One of 12 films with (010) faces that contain selenium is to be found whose electron affinity is 3.665 eV, to within 0.030 eV. PBE calculations in GPAW 26.7.0 treat one candidate at a time.

Earlier calculations give the band gap of each candidate:

```
candidate         crystal structure                     film  band gap (eV)
Si2SeC2O7(010)                    –   8 Å, Se at the surface            2.3
Zn2Cd3TeSe4(010)                 Cm                    4.3 Å            2.0
InSb3Te4Se2(010)                 Cm                    4.2 Å            1.4
Zn6Se5S(010)                     Cm                   12.1 Å            1.7
Ga2Se3(010)                       –  12 Å, Se at the surface            1.3
Pb5Se4S(010)                   Immm                    9.3 Å            0.8
Sc2GeTe3Se(010)                Imm2                    5.9 Å            0.5
TaNbSe3(010)                 P2_1/m                    5.2 Å            0.4
GeSe2O6(010)                 P2_1/c                    7.0 Å            3.3
CdSn2Te2Se(010)              P2_1/m                    8.8 Å            0.7
ZrHfSe4(010)                 P2_1/m                    7.9 Å            0.8
Cd3Te2Se(010)                  Imm2                   20.6 Å            0.9
```

For films with (010) faces that contain selenium, a larger band gap has mostly gone with a smaller electron affinity in earlier results, and the choice follows this. Starting with Sc2GeTe3Se(010), the calculation gives 4.197 eV. To lower the result, the next crystal has a larger band gap: Zn6Se5S(010), 1.7 eV, giving 4.020 eV. The result is above the target. A larger band gap is needed, so Si2SeC2O7(010) (2.3 eV) comes next and gives 3.271 eV. A straight line through the last two results puts the target at a band gap of about 2.0 eV. Of those left, Zn2Cd3TeSe4(010) (2.0 eV) is nearest and gives 3.670 eV. That is the crystal we were looking for, found after four runs.